### Biaxial strain in the (0001) plane required for a given volume per atom of Co (hcp)

For Co (hcp), the biaxial strain in the (0001) plane is varied until the volume per atom equals 10.614 Å³ within 0.030 Å³. Each run uses MEAM in LAMMPS 22 Jul 2025. Only the settings -4.5, -3, -1.5 and 0 % are accessible to the calculations.

The first run, at -4.5 %, gives 10.412 Å³.

The current value is too low. Since stretching a crystal usually gives it more volume, the next run moves to -1.5 %, which gives 10.839 Å³.

A straight line through the last two runs reaches the target at about -3.1 %. The nearest available setting is -3 %, which gives 10.626 Å³.

The run at -3 % gives 10.626 Å³, which meets the target of 10.614 Å³. The search is complete after three runs.